Calculations with PET-OMat-S in UPET 0.3.1 are run on one candidate at a time to find which of 12 crystals of four elements has a shear modulus of 50.58 GPa, within 4.00 GPa.

Earlier calculations give the volume per atom of each candidate, and these values are listed in the following table.

```
candidate	structure	volume per atom (Å³)
Cu2AgAuSn2	I4mm	18.7
Co6Ni2SiGe3	P3m1	11.4
Sc4AlGaN6	Cmmm	10.9
Ru3Mo3SiGe2	P-6	14.7
HfCoCu2Se4	I-42m	22.9
Mg2WGeO6	R3	11.6
Zn2Al2Pd5Pt7	I-42m	15.0
Al6Ni2CuPt	P3m1	14.8
TiNbSi3Ge	C2	15.0
Pd2Sb2PBr	P2_1	21.7
Cs2ZnPbBr6	P4/mmm	37.8
Mg2AlCuS4	I-42m	20.8
```

Earlier results for crystals of four elements show that those with a larger volume per atom mostly have a lower shear modulus, and this guided the choice of candidates. The search starts with Mg2AlCuS4, whose shear modulus comes out at 25.78 GPa. The value falls short, so Zn2Al2Pd5Pt7 is calculated next, as its volume per atom of 15.0 Å³ is smaller. This gives 51.94 GPa. This crystal is the one that was looked for, and the search stopped here.